**Searching films that contain scandium for a target density of states near the Fermi level**

Among 13 films that contain scandium, one with a density of states near the Fermi level of 0.46 states/eV per atom, within 0.03 states/eV per atom, is sought. Candidates are calculated one at a time with PBEsol in VASP 6.6.1. Each candidate's mean nearest-neighbour distance is known from earlier calculations and appears in the following table.

```
candidate         crystal structure                     film  mean nearest-neighbour distance (Å)
ScS(110)                  rock salt                    3.6 Å                               2.4390
Sc2GaPd2Sb(110)                   –   9 Å, Ga at the surface                               2.5924
ScB2(11-20)                  P6/mmm                    7.8 Å                               1.9601
Sc2InFeNi(100)                    –   7 Å, Fe at the surface                               2.5377
La2ScAg3(110)                     –   7 Å, La at the surface                               2.8894
ScCu2IN2(11-20)               P-6m2                    4.8 Å                               2.0369
ScInAu2(110)                Heusler                    4.7 Å                               2.8069
Mg3Sc3Al2(111)                    –  10 Å, Mg at the surface                               3.0065
Mg3Sc(111)               Cu3Au type                   10.3 Å                               3.0721
Y4Sc2C3(10-11)                    –   9 Å, Sc at the surface                               2.3122
Lu2ScB6(11-20)                    –  10 Å, Sc at the surface                               2.0112
MgSc6Zn2Al3(110)                  –   7 Å, Zn at the surface                               2.8893
ScTaN2(11-20)              P6_3/mmc                    7.6 Å                               2.0911
```

For films that contain scandium, earlier results show that the density of states near the Fermi level is mostly higher when the mean nearest-neighbour distance is larger, so the next candidate is chosen with that in mind.

The first calculation, for ScInAu2(110), gives 0.67 states/eV per atom. That lies above the target. Choosing a smaller mean nearest-neighbour distance leads to Sc2InFeNi(100), at 2.5377 Å, which gives 1.21 states/eV per atom. Contrary to the rule of thumb, Sc2InFeNi(100) lands further from the target. Mean nearest-neighbour distance alone does not decide the outcome, and the search continues. Since the value is too high, Lu2ScB6(11-20) follows, with its smaller mean nearest-neighbour distance of 2.0112 Å. The result is 0.46 states/eV per atom. It is therefore the crystal that was sought, and no further candidates need checking.